Using PBE in VASP, we calculate the volume per atom of one candidate after another from 11 crystals that contain cobalt until one comes within 0.30 Å³ of 11.24 Å³.

The candidates, with their known mean atomic mass, are listed in the following table.

| candidate | structure | mean atomic mass (u) |
|---|---|---|
| HfCoO3 | R-3 | 57.1 |
| FeCoC2 | Pmc2_1 | 34.7 |
| MnCo2Si | Heusler | 50.2 |
| NaZr2CoH11 | C2/m | 18.4 |
| CoNiSiGe | Pm | 54.6 |
| SrCo8P5 | Pmmn | 51.0 |
| Ga3Co20C6 | Fm-3m | 50.3 |
| CoNiAs2 | Pmma | 66.9 |
| SmIn2Co4Si4 | I-42m | 66.2 |
| FeCoNiPd | Pmmm | 70.0 |
| DyGaCo | Pnma | 97.1 |

The choice is guided by earlier results for crystals that contain cobalt, in which those with a higher mean atomic mass mostly have a larger volume per atom as well.

The search begins with SmIn2Co4Si4, for which the calculation gives 15.65 Å³.

The result is above the target. We therefore move to a lower mean atomic mass and take FeCoC2 (34.7 u), which gives 8.15 Å³.

Assuming a straight line through the last two results gives an estimated mean atomic mass of 47.7 u. Of the candidates still open, MnCo2Si, with 50.2 u, is closest. It gives 11.13 Å³.

Since this agrees with 11.24 Å³, the crystal sought has been found, after three runs.